# Choosing the biaxial strain in the (0001) plane to tune the mean nearest-neighbour distance of GeC (R-3m)

We searched for the biaxial strain in the (0001) plane that brings the mean nearest-neighbour distance of GeC (R-3m) to 1.7953 Å within 0.0020 Å, using PBE+D3(BJ) in VASP. Runs are available only at -2.4, -1.2, 0, +1.2 and +2.4 %.

Starting at 0 %, we obtain 1.7859 Å. The value so far is too low. Since stretching a crystal usually moves its atoms apart, the next setting is +2.4 %, which gives 1.8055 Å. From a straight line through the last two runs, the estimate is +1.2 %. The run at +1.2 %, nearest to it, gives 1.7958 Å. This lies close enough to the target of 1.7953 Å, and the search is complete after three runs.